Target: a minimum direct gap of 3.01 eV (tolerance 0.02 eV) for SnS2 (P6_3mc), adjusted through the number of layers. Method: PBE0@PBE, GPAW. Atomic positions and cell parameters were taken from earlier relaxations with PBE+D3(BJ). Calculations are available only at 1, 2, 3 and 4 layers.

A first run was made at 1 layer. It gives 3.38 eV. A value that is too high at the very end of the range leaves only the settings on one side to be tried, and the search accordingly moved to 3 layers, where the result was 3.08 eV. Moving on in the same direction to 4 layers gives 3.02 eV. This value lies within the tolerance of the target, and the search stops here.